## Hunting through crystals with the rutile structure for a target density

Among 14 crystals with the rutile structure, I looked for a density of 3.202 g/cm³ to within 0.300 g/cm³, calculating one candidate at a time with PET-OMat-S in UPET. Here is the mean atomic mass of each candidate, known in advance:

```
candidate  mean atomic mass (u)
PtO2                      75.69
CuF2                      33.85
HfS2                      80.87
BeF2                      15.67
Hf2N                     123.66
OsO2                      74.08
MgF2                      20.77
FeF2                      31.28
PbO2                      79.73
CdCl2                     61.10
CeO2                      57.37
LaH2                      46.98
MnF2                      30.98
SnO2                      50.24
```

Earlier results for crystals with the rutile structure show that those with a higher mean atomic mass mostly have a higher density, and I used this to guide my choice.

1. I began with HfS2 and got 5.874 g/cm³.
2. The result is above the target, so I picked CeO2, whose mean atomic mass is lower at 57.37 u. It gives 5.933 g/cm³.
3. That step with CeO2 took me further from the target, which shows that the mean atomic mass is not everything. The search goes on. Since the value is too high, I chose CuF2, with a mean atomic mass of 33.85 u, which is lower. The result is 4.856 g/cm³.
4. Since the value is too high, I chose MgF2, with a mean atomic mass of 20.77 u, which is lower. The result is 3.036 g/cm³.

So this is the crystal the search was meant to find.